# Selecting one of the crystals that contain zirconium by its mean nearest-neighbour distance

Our task is to find, among 10 crystals that contain zirconium, a crystal whose mean nearest-neighbour distance equals 2.5841 Å within 0.0200 Å. Calculations with PBEsol in Quantum ESPRESSO are carried out for one candidate at a time. Each candidate's mean atomic mass is known already, and the table below lists it.

| candidate | mean atomic mass (u) |
|---|---|
| Ba3Zr2Nb2O12 (R-3m) | 51.17 |
| Y2ZrO5 (C2/c) | 43.63 |
| YZrB4 (Pmmm) | 37.23 |
| ZrPb4O6 (R-3c) | 92.37 |
| ZrHfTaN3 (P-3m1) | 82.11 |
| ZrSe (WC type) | 85.10 |
| Zr2VMn4W (R-3m) | 79.62 |
| ZrHfSe4 (I-4m2) | 97.60 |
| ZrTiN2O (Cm) | 36.62 |
| ZrHf2SiO8 (Cmmm) | 50.36 |

Among crystals that contain zirconium, a higher mean atomic mass has mostly gone together with a larger mean nearest-neighbour distance in earlier results. We use this tendency to choose among the candidates.

1. The first candidate is YZrB4. Its mean nearest-neighbour distance comes out as 2.0796 Å.
2. As the result is too low, we proceed to Zr2VMn4W, whose mean atomic mass of 79.62 u is higher. The calculation gives 2.5927 Å.

The value is within the tolerance of the target, and this crystal is the one sought.